# LaRu3SiSb (P-6m2): the strain along [1-100] under uniaxial stress that gives a chosen density

The density of LaRu3SiSb (P-6m2) is to be brought to 9.03 g/cm³, within 0.01 g/cm³, by choosing the strain along [1-100] under uniaxial stress. The calculations use VASP 6.6.1 with PBEsol. Calculations can be done at -0.8, 0, +0.8 and +1.6 % and at no other setting.

The search begins at +1.6 %, with a result of 9.01 g/cm³.

It is known that stretching a crystal usually lowers its density. With the current value too low, the search continues at +0.8 %, which yields 9.04 g/cm³.

This is within the tolerance, and the search ends.